## A search among crystals that contain caesium for a wanted value of minimum direct gap

Which of the 11 crystals that contain caesium has a minimum direct gap within 0.400 eV of 4.036 eV? I calculated the candidates in turn with GLLB-SC, using GPAW 26.7.0. These values refer to structures relaxed beforehand with PBEsol. The mean atomic mass of each candidate is already known and is listed below.

```
candidate          structure  mean atomic mass (u)
Cs2HfS3               P2_1/m                 90.08
Cs2AgSbF6              Fm-3m                 60.94
Cs2Se3                Cmc2_1                100.55
Cs3KIBrCl2            P4/mmm                 89.44
Cs2NbCuSe4              Fddd                 92.27
CsCu2I3                 Cmcm                106.78
Cs2NaInCl6             Fm-3m                 61.63
Cs2SiF6                Fm-3m                 45.32
CsCaF3      cubic perovskite                 46.00
CsPbIBr2              P4/mmm                125.36
Cs3Bi                  Fm-3m                151.93
```

The choice of the next candidate is guided by earlier results for crystals that contain caesium, in which a higher mean atomic mass mostly coincided with a smaller minimum direct gap.

For the first candidate, CsCaF3, the minimum direct gap comes out as 12.816 eV. Since the result is above the target, I chose a crystal with a higher mean atomic mass, namely CsCu2I3 (106.78 u), which gave 3.866 eV. The target is met by CsCu2I3, with 3.866 eV. In total, two runs were needed.